For ZrHfCl8 (P2), the question is which pressure yields a volume per atom of 22.6 Å³, within 0.3 Å³. The answer is sought through vdW-DF-cx calculations performed with SIESTA. Only the settings 0, 2, 4 and 8 GPa are accessible to the calculations.

Starting at 8 GPa, the value obtained is 20.7 Å³. At this stage the result is too low. It is known that pressure lowers the volume per atom. The search therefore moves to 2 GPa, where the value is 23.7 Å³. A straight line through the last two runs reaches the target at about 4.2 GPa. The nearest available setting, 4 GPa, gives 22.4 Å³. This lies within the tolerance, and the search ends here.